The search looks among 8 films with (10-10) faces for one with an ionisation energy of 5.941 eV ± 0.040 eV. Candidates are calculated one by one with r2SCAN in the unnamed plane-wave code.

Earlier calculations already provide the band gap for each candidate. These values are:

| candidate | crystal structure | film | band gap (eV) |
|---|---|---|---|
| SrCa2F6(10-10) | P-3m1 | 10.2 Å | 6.6 |
| CdSe(10-10) | wurtzite | 15.2 Å | 1.5 |
| MgZnO2(10-10) | R-3m | 3.5 Å | 2.0 |
| Li2HCl(10-10) | R-3m | 6.7 Å | 3.7 |
| InAs(10-10) | wurtzite | 11.2 Å | 0.9 |
| AlP(10-10) | wurtzite | 6.7 Å | 2.2 |
| Ge(10-10) | P6_3/mmc | 13.9 Å, H-capped | 0.8 |
| MgZn3Cd2O6(10-10) | P31m | 15.3 Å | 1.4 |

For films with (10-10) faces, earlier results indicate that the ionisation energy is mostly higher where the band gap is larger. The choice of candidates follows this trend.

The search begins with MgZn3Cd2O6(10-10), which gives 5.823 eV. That is too low, so a crystal with a larger band gap comes next: CdSe(10-10), with a band gap of 1.5 eV. It gives 5.962 eV. This crystal meets the target of 5.941 eV, and the search stops here.